# Setting the transverse strain of CsPbBr3 (cubic perovskite) by adjusting the strain along [111] under uniaxial stress

At which strain along [111] under uniaxial stress does the transverse strain of CsPbBr3 (cubic perovskite) reach -0.6 %, within 0.1 %? Calculations with PBEsol in CP2K answer this. Calculations can only be carried out at the following settings: -1.6, -0.8, +0.8 and +1.6 %.

The first run, at +0.8 %, gives -0.3 %. The value so far is too high. Since a crystal that is stretched in one direction usually shrinks across it, the next setting to try is +1.6 %, which gives -0.6 %. That result is close enough to -0.6 %, and the search stops after two runs.